This entry records a search over biaxial strain in the (001) plane for Ti2Cd (I4/mmm). The target is a basal-plane product of resistivity and mean free path of 14.823 ×10⁻¹⁶ Ω m², within 0.090 ×10⁻¹⁶ Ω m², and each run is a PBEsol calculation in VASP 6.6.1. The available runs cover -0.8, 0, +0.8 and +1.6 % and nothing in between.

The first run, at +0.8 %, gives 14.623 ×10⁻¹⁶ Ω m². The result lies below the target. I do not yet know which way to go, so I try 0 %, which gives 13.854 ×10⁻¹⁶ Ω m². Wrong direction. At +1.6 %, on the other side, the result is 14.872 ×10⁻¹⁶ Ω m². This lies close enough to the target of 14.823 ×10⁻¹⁶ Ω m², and I stopped after three runs.